### Finding the share of Se replaced by S that sets the lattice parameter b of Zn2Hg4Te3Se3 (Pm)

We wish to know the share of Se replaced by S at which the lattice parameter b of Zn2Hg4Te3Se3 (Pm) comes to 4.34 Å, give or take 0.01 Å. Calculations with PET-OMAD-S, carried out in UPET, will settle the question. Runs are available at 0, 33.3, 66.7 and 100 % only, so the answer must be sought among these settings.

At 66.7 % the calculation gives 4.29 Å. This is too low, and a single run cannot tell us which way to go, so a second run is made at 33.3 %. It gives 4.32 Å.

A linear estimate from the last two runs puts the target at roughly 11 %. The nearest setting we can use is 0 %, and there the result is 4.35 Å. That result is close enough to the target of 4.34 Å, and the search ends after three runs.